Sought: the biaxial strain in the (0001) plane at which Ag5As (R32) has a density of states at the Fermi level of 0.285 states/eV per atom, within 0.007 states/eV per atom. Calculations with PBE+D3 in CP2K 2026.2. Before these calculations, all structures were relaxed with PBEsol. Only the settings -1.6, -0.8, 0, +0.8 and +1.6 % are available for runs.

At +0.8 %: 0.212 states/eV per atom. The value is too low, and the direction is not yet known. A second run at 0 % gives 0.243 states/eV per atom. By a straight line through the last two runs, the target lies at about -1.08 %. Run at -0.8 %, the nearest available: 0.284 states/eV per atom. That matches 0.285 states/eV per atom within tolerance, and the search stops here, after three runs.